For SiSe2 (Ibam), the share of Se replaced by S is sought at which the mean nearest-neighbour distance comes to 2.1737 Å, with a tolerance of 0.0080 Å. Each run uses LDA as implemented in CP2K. The available runs are restricted to the settings 0, 25, 50, 75 and 100 %.

The first run, at 100 %, gives 2.1227 Å. Because the initial run was made at the extreme setting and its value was too low, the search could continue in one direction only. At 75 % the value is 2.1493 Å. A linear estimate from the last two runs places the target near 52 %. The closest setting available, 50 %, yields 2.1770 Å. This lies within the tolerance, and the search is complete after three runs.